This search asks which strain along [11-20] under uniaxial stress gives SiC (P-6m2) a minimum direct gap of 1.892 eV, to within 0.004 eV. Each step is a rev-vdW-DF2 calculation in Quantum ESPRESSO 7.5. Each candidate setting must come from this list: -3, -2, -1 and 0 %.

Starting at 0 %, we get 1.825 eV. No setting lies past the first one, and that first run gives a value that is too low. The search therefore turns to the remaining side and tries -2 %, which produces 1.890 eV. This result lies close enough to the target of 1.892 eV, and the search ends after two runs.